**Selecting one of the crystals that contain silver by its Young's modulus**

With PBEsol in Quantum ESPRESSO 7.5, 8 crystals that contain silver are calculated one at a time until a Young's modulus within 3.0 GPa of 139.8 GPa is found.

Earlier calculations give the following values of formation energy for the candidates.

| candidate | structure | formation energy (eV/atom) |
|---|---|---|
| Ag3BrCl2 | I4/mmm | -0.407 |
| ZrAg | P4/nmm | -0.155 |
| AlCd2AgSe4 | I-42m | -0.563 |
| Na6AgAuO2 | Fm-3m | -0.689 |
| NaAg2 | cubic Laves | -0.054 |
| Y3Ag2Ir | P-3m1 | -0.514 |
| Li2AlAg | F-43m | -0.256 |
| Rb3AgBr4 | Pm-3m | -1.377 |

For crystals that contain silver, previous results show that the Young's modulus is mostly higher where the formation energy is higher. The next candidate is chosen with this in mind.

The calculation of Rb3AgBr4, as first candidate, yields 20.3 GPa.

The result falls short of the target. The next candidate therefore has a higher formation energy: ZrAg (-0.155 eV/atom), which gives 140.6 GPa.

That identifies the crystal in question, and the search stops here.